You wanted to know which of the 11 crystals of three elements has a volume per atom of 16.174 Å³, within 0.900 Å³. Since the volume per atom has to be calculated for one candidate at a time, I ran them one after another with SevenNet-0 in SevenNet. The table below lists the mean atomic mass of each candidate, which was already known.

| candidate | structure | mean atomic mass (u) |
|---|---|---|
| Hf3Al3C5 | P6_3/mmc | 61.5 |
| CrMo2N | P6_3/mmc | 64.5 |
| Mn3ZnF8 | P2/m | 31.8 |
| NaAlTe2 | P3m1 | 76.3 |
| Ca2ZnN2 | I4/mmm | 34.7 |
| Y3InN4 | R-3m | 54.7 |
| NaYBi | I4/mmm | 107.0 |
| SiGe2Sn | R3m | 73.0 |
| CoNi2Sn6 | I4/mmm | 98.7 |
| Rh2SiGe | P2_1/c | 76.6 |
| AgHg2N | P4/mmm | 130.8 |

Earlier results for crystals of three elements show that those with a higher mean atomic mass mostly have a larger volume per atom, and I used this to guide the choice. My first choice was NaAlTe2, and its volume per atom turned out to be 35.492 Å³. Being too high, the result pointed to a crystal with a lower mean atomic mass. That was Mn3ZnF8, at 31.8 u, with a result of 13.405 Å³. From a straight line through the last two results I estimated a mean atomic mass of about 37.4 u, and Ca2ZnN2, at 34.7 u, was the closest one still untried. Its result was 16.363 Å³. That matches 16.174 Å³, so this crystal is the one the search was after.